### Among crystals that contain gallium: which crystal has the band gap we need

Here we search 10 crystals that contain gallium for a band gap of 1.852 eV. The tolerance is 0.200 eV. We calculate one candidate after the other with G0W0@PBEsol in VASP 6.6.1. The structures used here come from an earlier relaxation with PBEsol. Here is the mean atomic mass of each candidate. These values are already known.

| candidate | structure | mean atomic mass (u) |
|---|---|---|
| GaInAsP | R3m | 72.61 |
| ScGaO3 | R3c | 32.54 |
| ScGaN2 | R-3m | 35.67 |
| AlGaO3 | R3 | 28.94 |
| ScGa2InO6 | R3 | 39.52 |
| AlGaO3 | R-3 | 28.94 |
| Ga3AsP2 | P3m1 | 57.67 |
| YAl2GaO6 | R3 | 30.86 |
| GaInAsP | Pmm2 | 72.61 |
| ScGa2InO6 | P-3m1 | 39.52 |

To choose, we use what earlier results show for crystals that contain gallium. Those with a higher mean atomic mass mostly have a smaller band gap.

1. We begin with GaInAsP (Pmm2) and get 0.946 eV.
2. This is too low, so we go to a crystal with a lower mean atomic mass. That is Ga3AsP2, with 57.67 u. Its result is 1.762 eV.

So the search ends here, after two runs. This is the crystal we wanted.